The question here is at which biaxial strain in the (0001) plane the band gap of MgPbSeS (P-6m2) reaches 1.105 eV, within 0.010 eV. It is answered with SCAN calculations in VASP 6.6.1. For this question the available runs cover -0.8, 0, +0.8 and +1.6 % only.

A first calculation at 0 % returns 0.979 eV. That falls short of the target, but one run alone does not reveal the direction to take. A second run at +0.8 % yields 1.047 eV. A straight line through the last two runs reaches the target at about +1.48 %. The nearest available setting is +1.6 %, which gives 1.110 eV. With this the result falls inside the tolerance, so no further runs are needed.

For reference, every run mentioned so far appears below, in the sequence in which it was performed.

```
strain (%)  band gap (eV)
0                   0.979
0.8                 1.047
1.6                 1.110
```